Which of 9 crystals that contain tantalum reaches a maximum zone-centre phonon frequency without LO shift of 262.4 cm⁻¹, within 20.0 cm⁻¹? PET-OMat-S calculations in UPET 0.3.1 test one candidate at a time. From earlier calculations, the candidates have the following volumes per atom:

```
candidate  structure  volume per atom (Å³)
Ta2NbMoP4       P3m1                15.624
Ta3SiC4        P-43m                13.315
ZrTaCu2         Pmma                16.266
TiTa5C3N3       Imm2                11.777
Ta6AlPt        P-4m2                17.506
TaSbO5        Pmc2_1                14.145
LiTaNCl        P-6m2                13.444
TaNbMo2C2       P3m1                13.339
TaNbGeO6      P4_2nm                12.777
```

For crystals that contain tantalum, earlier results suggest that the maximum zone-centre phonon frequency without LO shift is mostly lower where the volume per atom is larger, so the choice follows the volume per atom.

The first candidate, LiTaNCl, gives 573.2 cm⁻¹. The result is too high. Next comes ZrTaCu2, whose volume per atom is larger (16.266 Å³). It gives 260.4 cm⁻¹. With 260.4 cm⁻¹, ZrTaCu2 meets the target of 262.4 cm⁻¹ after two runs.